## Finding the pressure that gives TaNbO5 (C2/m) a chosen mean nearest-neighbour distance

At what pressure does the mean nearest-neighbour distance of TaNbO5 (C2/m) come to 1.951 Å, within 0.001 Å? To answer this, we carried out CHGNet 0.3.0 calculations with the chgnet package. Runs could be performed only at 0, 1.5, 3 and 6 GPa.

The search begins at 3 GPa, with a result of 1.941 Å.

Our value is too low. We know that pressure usually brings the atoms closer together, so the next setting to try is 0 GPa, and it yields 1.950 Å. That result lies within the tolerance, so the search stops after two runs.